The aim was to find the shear strain between [11-20] and [1-100] at which the minimum direct gap of Mg3Cd3Te5Se (P3m1) reached 1.163 eV, within 0.005 eV. This was determined by calculations with PBE in GPAW. Runs were possible only at the following settings: 0, +1.5, +3 and +4.5 %.

The first run, at +1.5 %, gave 1.133 eV. Being too low, the result called for a second run, since one run alone did not indicate the direction. At +3 %, the value was 1.098 eV.

The last two results, joined by a straight line, pointed to roughly +0.2 %. Since 0 % was the nearest available setting, the run was made there, giving 1.166 eV. This value satisfied the tolerance set for the target, and the search finished after three runs in total.